The task is to find the pressure that brings the band gap of MgTiO3 (R-3) to 4.12 eV, within 0.01 eV, with r2SCAN+rVV10 calculations in VASP 6.6.1. The crystal structures had been relaxed beforehand with PBEsol. Runs could be performed at 0, 3, 6 and 9 GPa and at no other settings.

The first run, at 9 GPa, gives 4.18 eV. The value from the first run, made at an extreme setting, exceeds the target. With the search thus confined to one side, 6 GPa follows and gives 4.15 eV. By a linear estimate from the last two runs, the target lies at about 3.0 GPa. The nearest setting, 3 GPa, yields 4.12 eV. The result meets the target of 4.12 eV within the tolerance, so the search stops here.